The question for Na2Sb2TeSe3 (Pm) is at which biaxial strain in the (001) plane its volume per atom reaches 26.4 Å³, within 0.1 Å³. I am answering it with PBEsol calculations in VASP 6.6.1. For this question I am limited to the settings -3, -2, -1 and 0 %, and I cannot place runs between them.

At 0 % I get 26.7 Å³. The value so far was too high. Since stretching a crystal usually gives it more volume, I moved to -2 %, on the side this points to, and obtained 26.1 Å³.

The linear estimate from the last two runs is about -1.0 %. At -1 %, the nearest setting I can use, the result is 26.4 Å³. Since this is within the tolerance, no further runs were needed.